The aim here is to find the biaxial strain in its plane at which the band gap of WS2 (single layer) reaches 2.29 eV, within 0.02 eV. The calculations use HSE06@PBE in GPAW 26.7.0. Before these calculations, the structures were relaxed with a different method, PBE. Only the settings 0, +0.5, +1 and +2 % were available for the calculations.

The first run, at 0 %, gives 2.34 eV. Our first run used the outermost setting there is, and the value it gave is too high. That leaves just one side to explore, so we move on to +1 %, which yields 2.14 eV. With the target between the results at 0 % and +1 %, +0.5 % is the natural next choice. It gives 2.26 eV. Between the neighbouring settings 0 % and +0.5 %, the result passes from one side of 2.29 eV to the other, yet neither value is within the tolerance. We therefore keep +0.5 %, which gives 2.26 eV. A straight line through the two results suggests that the target would be met at about +0.31 %.